Consider MgSiAs2 (I-42d). Calculations with B1WC in VASP are used to find the pressure at which its minimum direct gap equals 1.807 eV, to within 0.004 eV. The crystal structures used here had been relaxed beforehand with another method, r2SCAN. Runs are available only at 0, 0.5, 1 and 2 GPa, and no intermediate settings may be used.

The first run, at 0 GPa, gives 1.896 eV.

The first run sat at the very edge of the available settings, and its value came out too high. That leaves only one direction in which to move, so the next run uses 1 GPa. The result is 1.853 eV.

From a linear estimate through the last two runs, the target should lie near 2.07 GPa. The closest setting on offer is 2 GPa, which gives 1.808 eV.

That is close enough to 1.807 eV to meet the tolerance, and the search is therefore finished.